We determine the biaxial strain in the (001) plane at which the volume per atom of BaTiO3 (cubic perovskite) reaches 12.892 Å³ to within 0.020 Å³, using PBEsol calculations in GPAW 26.7.0. The search is restricted to the discrete settings -1.5, -0.75, 0, +0.75 and +1.5 %.

The search begins at 0 %, where the value is 12.628 Å³. The result to date is too low. It is established that stretching a crystal usually gives it more volume, so the search continues with +1.5 %, for which a value of 12.881 Å³ is obtained. The search is complete: +1.5 % gives 12.881 Å³, meeting the target after two runs.